HfO2 (P4_2/nmc) and the share of Hf replaced by Sn needed for a target density

We look for the share of Hf replaced by Sn that brings the density of HfO2 (P4_2/nmc) to 9.86 g/cm³, within 0.20 g/cm³, using PBEsol calculations in the unnamed code. We can compute the crystal only at 0, 25, 50, 75 and 100 %.

We start at 50 % and obtain 8.88 g/cm³. The value falls short, but a single point gives no direction. A second run at 100 % yields 7.32 g/cm³.

A straight line through the last two runs reaches the target at about 19 %. The nearest available setting is 25 %, and it gives 9.73 g/cm³. The value falls inside the tolerance around the target, which ends the search after three runs.